Which of 12 crystals of space group Fm-3m has a volume per atom of 38.41 Å³, within 1.00 Å³? The volume per atom is calculated with PBE in the unnamed code, one candidate at a time.

The mean atomic mass of each candidate is already known and is listed in the table below.

```
candidate	mean atomic mass (u)
Cs2AgBiBr6	106.21
Sc3Cr	46.72
Sr	87.62
Bi3S	164.75
ZnPb6F	165.95
Zn8H	58.23
Ti3O	39.90
Ba2SnF6	56.37
Rh8H	91.59
Zn3H	49.29
Sn3H	89.28
Sr2ZrGeO6	43.51
```

Earlier data on crystals of space group Fm-3m show a tendency that helps here. Those with a higher mean atomic mass mostly also have a larger volume per atom, and the next candidate is chosen accordingly.

The first candidate is Ba2SnF6, with a volume per atom of 18.34 Å³.

That is too low, so the next candidate has a higher mean atomic mass: Rh8H, with 91.59 u. It gives 12.77 Å³.

The rule of thumb fails for Rh8H, whose result lies further from the target. Something besides the mean atomic mass plays a part, and the search continues. Since the result lies below the target, we turn to a crystal with a higher mean atomic mass. This is Bi3S, at 164.75 u, and it gives 27.49 Å³.

Since the result lies below the target, we turn to a crystal with a higher mean atomic mass. This is ZnPb6F, at 165.95 u, and it gives 38.82 Å³.

That is within the tolerance of the target, and this crystal is the one we wanted.